Which of these 8 crystals of space group I-4 has a maximum instantaneous d-shell moment of 2.041 μB, within 0.100 μB? We calculate the maximum instantaneous d-shell moment with PBEsol+DMFT in w2dynamics 1.1.5 on the bands of Quantum ESPRESSO 7.5, one candidate at a time. Keep in mind that the structures were not relaxed with the same method: the relaxation was done with r2SCAN. The calculations assume a paramagnet at 600 K.

The following table gives the maximum lasting d-shell moment for each candidate, as obtained in earlier calculations.

| candidate | max. lasting moment of a d shell (μB) |
|---|---|
| TiAlAgTe4 | 0.04 |
| MnCuAgSnSe4 | 4.51 |
| LaLuNb2S8 | 0.06 |
| TiSnS4 | 0.00 |
| TlFeAg2S4 | 3.27 |
| MnAlCdAgO4 | 4.81 |
| VZnCu2S4 | 1.27 |
| HfTiGe2O8 | 0.04 |

Earlier results for crystals of space group I-4 show that those with a larger maximum lasting d-shell moment mostly have a larger maximum instantaneous d-shell moment. We use this to guide the choice. The first candidate is LaLuNb2S8, and its maximum instantaneous d-shell moment comes out as 1.642 μB. To bring the result up, we pick a crystal with a larger maximum lasting d-shell moment, namely VZnCu2S4 at 1.27 μB. The calculation gives 2.080 μB. This crystal meets the target of 2.041 μB within the tolerance, so it is the one we were looking for. The search took two runs.